The biaxial strain in the (001) plane required for Fe5Co3Pt2 (P4/mmm) to have a maximum atomic spin moment of 2.822 μB, within a tolerance of 0.008 μB, is found through a series of PBEsol calculations in VASP. Runs can be carried out at -3, -2, -1 and 0 %, and at no other setting.

Starting at −1 %, the calculation returns 2.882 μB. As the value exceeds the target and the direction of change is not yet known, a further run at −3 % is made. It yields 2.790 μB.

The last two runs, joined by a straight line, point to roughly −2.3 %. At −2 %, the closest setting that can be used, the result is 2.828 μB. This is within the tolerance, and the search ends after three runs.

In the order in which they were performed, the runs are as follows.

```
strain (%)  max. spin moment of an atom (μB)
−1                                     2.882
−3                                     2.790
−2                                     2.828
```